Calculations with PBE in the unnamed code are used to find which of 15 crystals that contain tungsten reaches a formation energy of -0.7246 eV/atom, within 0.0800 eV/atom. We go through the candidates one by one.

The mean nearest-neighbour distance of each candidate has been calculated before. These results are collected below.

```
candidate	structure	mean nearest-neighbour distance (Å)
Co3Rh3WMo	P-4m2	2.62
Nb2CrWN2	P4mm	2.12
AlCo8W3	R3m	2.45
Ag3W4	Fmm2	2.74
WMoSe6	P4mm	2.35
HfVWC3	P-3m1	2.17
NbCo3Rh3W	P-4m2	2.61
NbAl10W	P312	2.77
Ta2CrWN2	P4mm	2.14
TiWSiC	R3m	2.25
V2RuWO10	Pmn2_1	1.77
ZrWO5	Amm2	1.92
HfAlWC	R3m	2.33
NiPdW2	Pmmm	2.63
Ti2V2WMo	C2/m	2.69
```

Among crystals that contain tungsten, a larger mean nearest-neighbour distance has mostly gone with a higher formation energy in earlier results. This helps us decide which candidate to try. The search opens with AlCo8W3, whose formation energy turns out to be -0.0200 eV/atom. That is too high, so next we pick a crystal with a smaller mean nearest-neighbour distance: HfVWC3, at 2.17 Å. It gives -0.4193 eV/atom. Drawing a straight line through the last two results, we expect the target near a mean nearest-neighbour distance of 1.96 Å. The closest remaining candidate is ZrWO5 at 1.92 Å, and it gives -2.5842 eV/atom. Following the straight line through the last two results leads to a mean nearest-neighbour distance near 2.13 Å. The best match left is Nb2CrWN2, at 2.12 Å. Its value is -0.7534 eV/atom. The result lies within the tolerance, so we have found the crystal we wanted after four runs.